This search looked for a density of 6.3 g/cm³, within 0.4 g/cm³, among 13 crystals of space group I4/mmm. The density was computed candidate by candidate with r2SCAN in VASP.

The table below gives the known mean atomic mass of every candidate.

| candidate | mean atomic mass (u) |
|---|---|
| MgGe2SeS2 | 52.11 |
| LuMn2Si2 | 68.20 |
| Ba2NiCu2Se2O2 | 72.27 |
| BaCaPd4Sb4 | 109.01 |
| Nb3Pt4 | 151.29 |
| TaW2 | 182.88 |
| Ga4Pt | 94.79 |
| Cd4Bi2O | 126.23 |
| Sr2Ca2As2O | 60.18 |
| Cs2Sr2BrCl5 | 69.82 |
| BaAg2Se2 | 102.20 |
| ZnCdSn6Te8 | 119.43 |
| BaRh2Bi2 | 152.22 |

Earlier data on crystals of space group I4/mmm linked a higher mean atomic mass with a higher density in most cases. This relation, limited to crystals of space group I4/mmm, directed the search. The first candidate was Ga4Pt, with a calculated density of 8.6 g/cm³. The result lay above the target. The next candidate, Ba2NiCu2Se2O2, had a lower mean atomic mass (72.27 u) and gave 6.5 g/cm³. It matched 6.3 g/cm³ within the tolerance, which identified it as the crystal looked for. The search took two runs.